## TiTaAl4Co6 (Pmm2): finding the biaxial strain in the (001) plane that gives the wanted mean nearest-neighbour distance

Target: a mean nearest-neighbour distance of 2.516 Å for TiTaAl4Co6 (Pmm2), within 0.001 Å. To get there, the biaxial strain in the (001) plane is changed and each run is calculated in UPET with PET-OMat-S. Calculations are limited to -1.5, -1, -0.5 and 0 %.

Starting at 0 %, the calculation gives 2.519 Å.
Stretching a crystal usually moves its atoms apart. With the value too high, that points to -0.5 % as the next setting. Result: 2.516 Å.
This meets the target of 2.516 Å. Search ends.